The task is to find the share of P replaced by N at which GaP (wurtzite) has a lattice parameter a of 3.21 Å, to within 0.03 Å. The calculations use PBE in the unnamed code. Our choice is restricted to 0, 16.7, 66.7, 83.3 and 100 %, because these are the only settings at which a run can be done.

The starting run at 0 % comes out at 3.88 Å.
The first run used a setting at one end of the range, and its value came out too high. That leaves only settings on one side, so the next run uses 16.7 %, which gives 3.77 Å.
We keep going the same way, to 66.7 %, and obtain 3.43 Å.
From the last two runs, a straight line suggests 99 %. We take the nearest available setting, 100 %, and obtain 3.22 Å.
Since this lies within the tolerance, we stop here.